Using PBE in VASP 6.6.1, I search for the pressure at which the density of Si (Cmcm) equals 2.22 g/cm³, within 0.01 g/cm³. For this question, I am limited to 0, 2, 4, 6 and 8 GPa.

A run at 0 GPa comes first, and it yields 2.12 g/cm³.

My result is too low at this point. Since pressure raises the density, the next setting should be 4 GPa. It gives 2.22 g/cm³. This is within the tolerance, so the search ends here.